The aim is a band gap of 3.73 eV for Ga4N3Cl3 (single layer), within 0.01 eV. The strain along a shortest lattice vector under uniaxial stress required is searched for with HSE06@PBE in GPAW. The geometries were taken from an earlier relaxation with LDA. Calculations are available for -2, -1, 0, +1 and +2 % only.

A first run at 0 % gives 3.69 eV. Too low a value is obtained, so a second run is made at +1 % to establish the direction. The result is 3.64 eV. A linear estimate from the last two runs places the target at about −0.8 %, so the nearest available setting, −1 %, is used. It gives 3.73 eV. This result lies within the tolerance, so no further runs are made.